At what pressure does MnCdTe2 (R3m) have a density of 5.536 g/cm³, within 0.010 g/cm³? PBEsol runs in VASP 6.6.1 are used to find out. The available settings are 0, 0.5, 1 and 2 GPa, and nothing in between can be run.

Run one: 0 GPa, giving 5.438 g/cm³. Because pressure raises the density, a value that is too low calls for a move toward 1 GPa. There the result is 5.561 g/cm³.

Between 0 GPa and 1 GPa the value crosses the target. A run at 0.5 GPa, which lies between, gives 5.500 g/cm³. With 0.5 GPa and 1 GPa adjacent and the target of 5.536 g/cm³ between their results, the search can go no further. Each misses the tolerance. The closer one is 1 GPa, giving 5.561 g/cm³. A line through both results meets the target at about 0.80 GPa.